Here's a search for the pressure at which ScAuCl4 (C2/m) has a minimum direct gap of 0.859 eV (tolerance 0.010 eV). All runs are PBE+D3(BJ), done in VASP 6.6.1. The calculations can only be done at 0, 1.5, 3 and 6 GPa. Any answer has to come from that set.

The first setting tried is 0 GPa, which gives 1.120 eV. That first value was too high, and because it came from the setting at the edge of the range, there's just one direction left to try. 1.5 GPa came next and gave 1.013 eV.

A straight line through the last two runs hits the target at about 3.7 GPa. The nearest setting available is 3 GPa, which gives 0.948 eV. From the last two runs, a linear estimate gives about 5.1 GPa. The next run is at 6 GPa, the closest setting available, and it gives 0.854 eV. That sits within the tolerance of the target, so no further runs are needed. Total: four runs.